### Tuning the density of states near the Fermi level of SnBi2P2I2 (R3m) by pressure

For SnBi2P2I2 (R3m), the pressure is sought at which the density of states near the Fermi level equals 0.51 states/eV per atom to within 0.01 states/eV per atom. The calculations employ PBE+D3(BJ) and were run in Quantum ESPRESSO 7.5. The runs are restricted to 0, 1.5, 3 and 6 GPa, and no other settings are available.

The initial run was made at 0 GPa and produced 0.58 states/eV per atom. The first run used the setting at one end of the range, and its value came out too high. That leaves only the settings on one side, so 1.5 GPa is tried next. It gives 0.55 states/eV per atom.

A straight line through the last two runs reaches the target at about 3.5 GPa. The nearest available setting is 3 GPa, which gave 0.52 states/eV per atom. The result is within the tolerance, so no further runs are required.